At what biaxial strain in the (0001) plane does the in-plane stress of MgGeN2 (P3m1) reach -5.1 GPa, to within 1.0 GPa? In this example we answer that question with PBEsol calculations in Quantum ESPRESSO 7.5. You cannot pick any setting you like, though. A run can be carried out at -3, -1.5, +1.5 and +3 % only.

A first run at +3 % returns 8.2 GPa.

At the moment the value is too high. It helps to recall that more stretching needs more tensile stress. Following this, we choose -1.5 %, and the result is -5.1 GPa.

That is close enough to the target of -5.1 GPa, and we can stop.